We had 9 crystals that contain titanium and wanted one with a density of states near the Fermi level of 0.901 states/eV per atom, give or take 0.010 states/eV per atom. Each candidate took its own PBE calculation in VASP, one after the other.

From earlier calculations we already had the volume per atom of each candidate, listed below.

| candidate | volume per atom (Å³) |
|---|---|
| TiMoSi2 (Pmc2_1) | 14.504 |
| ZrTi3Si2Ge2 (Pm) | 16.319 |
| TiInN2 (C2/m) | 11.527 |
| Ti3Co3Si2Ge (P-62m) | 13.271 |
| TiCr3O6 (R3) | 9.982 |
| TiAg (CsCl type) | 17.707 |
| ZrTi2Ta2Si5 (R3m) | 17.339 |
| TiIr3Si3Ge (Pm) | 15.299 |
| HfTiSi2 (Pmmm) | 16.143 |

We relied on a trend from earlier results for crystals that contain titanium: a larger volume per atom mostly came with a higher density of states near the Fermi level.

Our first calculation was for TiMoSi2 and gave a density of states near the Fermi level of 0.768 states/eV per atom.

That was too low, so the next crystal had a larger volume per atom. It was HfTiSi2, with 16.143 Å³, and it gave 0.513 states/eV per atom.

Against the rule, HfTiSi2 ended up further from the target, a reminder that volume per atom was not everything. We carried on. To bring the value up, the next pick had a larger volume per atom. It was ZrTi2Ta2Si5, whose volume per atom was 17.339 Å³, and the result was 0.574 states/eV per atom.

Since the result was below the target, we moved to a larger volume per atom and took TiAg (17.707 Å³), which gave 0.903 states/eV per atom.

So this was the crystal we had been looking for.